Which of 13 crystals that contain cadmium has a bulk modulus of 80.12 GPa, within 1.00 GPa? The bulk modulus is calculated with Stillinger-Weber in LAMMPS, one candidate at a time. The mean nearest-neighbour distance of each candidate is known from earlier calculations and is listed below.

| candidate | structure | mean nearest-neighbour distance (Å) |
|---|---|---|
| Zn5CdTeSeS4 | Cm | 2.41 |
| Cd2SeS | P-4m2 | 2.56 |
| Cd3Hg2Te4S | Cm | 2.69 |
| Cd8Te4Se3S | P3m1 | 2.64 |
| Zn3CdTe4 | P-43m | 2.67 |
| Cd3Hg3Te4S2 | Pm | 2.66 |
| Zn4CdTe4Se | Imm2 | 2.59 |
| Zn3CdSe4 | P-4m2 | 2.48 |
| Zn3Cd3Te4Se2 | Pm | 2.60 |
| Zn2CdS3 | P6_3mc | 2.36 |
| ZnCd2Te3 | Cm | 2.71 |
| Cd3SeS2 | I-4m2 | 2.55 |
| ZnCdHg2Te4 | I-42m | 2.71 |

The choice is guided by earlier results for crystals that contain cadmium. In these, a larger mean nearest-neighbour distance mostly accompanies a lower bulk modulus.

Cd3Hg3Te4S2 is calculated first and gives a bulk modulus of 48.06 GPa.

To raise the value, a candidate with a smaller mean nearest-neighbour distance is taken: Zn2CdS3, at 2.36 Å. The result is 81.85 GPa.

By a linear estimate from the last two results, the target corresponds to a mean nearest-neighbour distance near 2.38 Å. Zn5CdTeSeS4, with 2.41 Å, is the closest remaining candidate and gives 79.94 GPa.

The search is complete. This crystal is the one that was looked for.